Which of the crystals that contain tungsten has the Fermi velocity we want?

Which of 10 crystals that contain tungsten has a Fermi velocity of 2.5 ×10⁵ m/s, within 0.2 ×10⁵ m/s? Calculations with revPBE in SIESTA 5.4.2, one candidate at a time, can find out. The structures themselves come from an earlier relaxation with PBEsol. The mean atomic mass of every candidate is already known and is listed below.

```
candidate   structure  mean atomic mass (u)
TiCo2W         P4/mmm                  87.4
MnWSi2           Amm2                  73.7
TiNi2W         P4/mmm                  87.3
HfWN2           P-6m2                  97.6
TiRu2W         P4/mmm                 108.5
TaWC2            Pmm2                  97.2
TaW3       Cu3Au type                 183.1
TiRh2W         P4/mmm                 109.4
WP            WC type                 107.4
TaWMo            Fmm2                 153.6
```

For crystals that contain tungsten, earlier calculations suggest that the Fermi velocity is mostly higher when the mean atomic mass is higher. The choice of candidates follows that trend.

1. The search starts with TaW3, which gives 3.6 ×10⁵ m/s.
2. Since the value is above the target, TiRh2W follows, its mean atomic mass of 109.4 u being lower. It returns 4.1 ×10⁵ m/s.
3. With TiRh2W, the value drifts away from the target despite the rule of thumb. So mean atomic mass is only part of the picture, and the search carries on. Since the value is above the target, TiNi2W follows, its mean atomic mass of 87.3 u being lower. It returns 2.9 ×10⁵ m/s.
4. Joining the last two results with a straight line points to a mean atomic mass of roughly 79.9 u. That makes MnWSi2, with 73.7 u, the next choice. It returns 2.6 ×10⁵ m/s.

This crystal fits, and the search ends here.